The target is a volume per atom of 17.195 Å³ for InBP2 (R3m), with a tolerance of 0.050 Å³. The setting varied is biaxial strain in the (0001) plane. Each run is an LDA calculation in CP2K. Calculations can be run at -2, -1, 0, +1 and +2 % and at no other settings.

The search starts at 0 %. The result there is 17.554 Å³. The last result was too high. The choice of the next setting follows from the fact that stretching a crystal usually gives it more volume. That setting is −2 %. It yields 17.065 Å³. By a straight line through the last two results, the target lies at about −1.5 %. −1 % is the nearest setting that can be used. It gives 17.302 Å³. Between −2 % and −1 % there is no further setting. The target of 17.195 Å³ lies between their two results. Each misses it by more than the tolerance. The closer is −1 %, giving 17.302 Å³. A linear estimate places the target near −1.5 %.